A density of 5.714 g/cm³, within 0.010 g/cm³, was sought for Al8Cu3Pt (C222) by varying the biaxial strain in the (100) plane. All runs were performed with PBEsol in VASP. The settings available for the runs are limited to -3, -2, -1 and 0 %.

Initially, a value of 5.585 g/cm³ was obtained at 0 %. Because stretching a crystal usually lowers its density, a value that is too low indicates on which side the next setting should lie. Accordingly, -2 % was tried, with a result of 5.717 g/cm³. This result is within the tolerance, so the search was concluded. Interpolation between the runs places exactly 5.714 g/cm³ at about -1.95 %.